Runs at different values of the strain along [010] under uniaxial stress were performed with PBEsol in VASP 6.6.1 in order to bring the band gap of Zr3HfO8 (Pmm2) to 4.007 eV, within 0.004 eV. Only the settings -1, 0, +1 and +2 % could be sampled in the runs.

At 0 %, a value of 4.087 eV is obtained. As the value is too high and one run gives no indication of the direction to take, the calculation is repeated at -1 %, yielding 4.088 eV. Since the previous step was in the wrong direction, a run on the other side is made at +1 %, yielding 4.044 eV. The straight line through the two latest values crosses the target at roughly +2.7 %. Accordingly, +2 % is chosen as the nearest available setting, and 4.005 eV is obtained. This result meets the target within the tolerance. The search was accordingly concluded, four runs having been made in all.

The calculations discussed in this section are collected below, listed in the order in which they were made.

```
strain (%)  band gap (eV)
0                   4.087
-1                  4.088
1                   4.044
2                   4.005
```